Calculations with PBE+D3, performed in CP2K, are used to find the strain along [1-100] under uniaxial stress at which NaAlO2 (R-3m) has a uniaxial stress of −1.4 GPa, allowing a deviation of 0.3 GPa. Calculations are available only at the settings -1, -0.5, +0.5 and +1 %.

At −1 %, the first calculation yields −3.1 GPa.

The value so far is too low. Since more stretching needs more tensile stress, the next run used +0.5 %, which gave 1.5 GPa.

From the last two runs, a linear estimate puts the target at roughly −0.45 %. At −0.5 %, the nearest setting available, the result is −1.5 GPa.

That result is within the tolerance, and the search is complete after three runs.